Which of these 15 crystals of space group P4/mmm has a formation energy of -2.9574 eV/atom, within 0.1000 eV/atom? To find out, I calculate the formation energy for one candidate at a time with LDA in SIESTA. We already have the mean nearest-neighbour distance of each candidate from earlier calculations. I have listed them here:

| candidate | mean nearest-neighbour distance (Å) |
|---|---|
| RbHf2AlO6 | 2.0114 |
| SrSn2PbO6 | 2.1903 |
| Al4CoNi2Ag | 2.4802 |
| GaInSb2 | 2.9294 |
| PtW | 2.6926 |
| Ba2NbFeO6 | 2.1237 |
| NaLiCl2 | 2.6375 |
| SrHfAl2O6 | 1.9540 |
| Ge2SnSe3 | 2.8065 |
| InAg6Au | 2.8490 |
| ZrCdSeO2 | 2.3151 |
| InTlAs2 | 2.8663 |
| Ba2TiNbO6 | 2.1521 |
| Li5AlTeN2 | 2.0707 |
| Na2CaH2Cl2 | 2.4736 |

Among crystals of space group P4/mmm, a larger mean nearest-neighbour distance has mostly gone with a higher formation energy in earlier results. That helped decide which candidate to try.

I started with InAg6Au, which gave -0.0541 eV/atom. The result lies above the target. The next candidate was Ba2NbFeO6, with a smaller mean nearest-neighbour distance of 2.1237 Å, and it gave -3.0158 eV/atom. That matches the target of -2.9574 eV/atom within the tolerance, so this is the crystal I was looking for. It took two runs to find it.